The strain along [100] under uniaxial stress at which SiGeO4 (Cmmm) reaches a chosen band gap

Using r2SCAN as run in VASP 6.6.1, calculations are performed for SiGeO4 (Cmmm) at several values of the strain along [100] under uniaxial stress until its band gap lies within 0.01 eV of 3.92 eV. Only the settings 0, +1, +2 and +3 % are available for the runs.

As a starting point, a run at 0 % yields 3.97 eV.
The search began at one of the two extreme settings, and the value obtained there was too high. This leaves only the settings on a single side as options, and +1 % was run next. It gave 3.92 eV.
This is within the tolerance, and the search ends here after two runs.